# Screening crystals of space group Pm-3m that contain oxygen for a chosen longitudinal speed of sound

The question is which of 13 crystals of space group Pm-3m that contain oxygen has a longitudinal speed of sound of 5.21 km/s. A tolerance of 0.10 km/s is allowed. Each candidate is calculated one at a time with PBEsol in Quantum ESPRESSO. From earlier calculations we have the following volumes per atom.

```
candidate,volume per atom (Å³)
Ba3MgO4,18.985
Sc3InO,16.941
SrCa3O4,14.459
Sc3AlO,16.303
Ba4SeO3,25.420
Ca4S3O,20.485
Sr3MgO4,15.418
Ca3GeO,20.372
Cr3GaO,10.809
Na3IO,20.427
Mg3CdO4,10.632
BaMg3O4,13.677
Na8SeO3,17.007
```

For crystals of space group Pm-3m that contain oxygen, volumes per atom and longitudinal speeds of sound mostly move in opposite directions in earlier results. So a larger volume per atom points to a lower longitudinal speed of sound. The choice follows this rule. First candidate: Na8SeO3, with a longitudinal speed of sound of 5.06 km/s. The value is too low. We choose Sc3AlO, whose volume per atom is smaller, at 16.303 Å³. It returns 7.54 km/s. Too high. The next candidate needs a larger volume per atom. We take Sc3InO, at 16.941 Å³. The result is 6.24 km/s. Final step: no candidate qualifies. The results so far call for a volume per atom between 16.941 Å³ and 17.007 Å³. The search rule points to the same range. None of the candidates not yet tried lies there. Of all three runs, the closest result was 5.06 km/s, for Na8SeO3.